**Tuning the minimum direct gap of RbZr2InO6 (I-42m) by pressure**

At which pressure does the minimum direct gap of RbZr2InO6 (I-42m) reach 1.725 eV, within 0.009 eV? PBE calculations in VASP answer this. Calculations are available only at 0, 2, 4 and 6 GPa.

Starting at 0 GPa, the run gives 1.665 eV. A value below the target at the end of the range leaves only one direction open. The run with 2 GPa comes next and gives 1.724 eV. The result meets the target of 1.725 eV within the tolerance. The search is complete.